Target elastic constant C12 among crystals of two elements

Among 10 crystals of two elements, a crystal with an elastic constant C12 of 106.96 GPa, within 3.00 GPa, is sought. Each candidate is calculated in turn with PET-OMAD-S using UPET.

For each candidate, the volume per atom from previous calculations is given in the table below.

```
candidate     structure  volume per atom (Å³)
Ru2P       antifluorite                 13.72
CoSb          NiAs type                 16.26
AlCo          CsCl type                 11.24
NbW               Fd-3m                 16.50
MgHg          CsCl type                 20.27
LiBr          rock salt                 19.80
PdGe2          fluorite                 17.79
Ag9Pd5             P3m1                 15.84
Al3Ag              R-3m                 16.18
Sn3N4            P6_3/m                 16.59
```

The choice of candidates follows a trend seen in earlier results for crystals of two elements, where a larger volume per atom mostly goes with a lower elastic constant C12. For PdGe2, the first candidate, the elastic constant C12 comes out as 98.09 GPa. Too low. Moving to a smaller volume per atom, the next candidate is NbW (16.50 Å³), with a result of 167.68 GPa. From a straight line through the last two results, the target corresponds to a volume per atom of about 17.63 Å³. The nearest candidate left is Sn3N4, with 16.59 Å³. It gives 108.47 GPa. This matches the target within the tolerance, so this crystal is the one sought.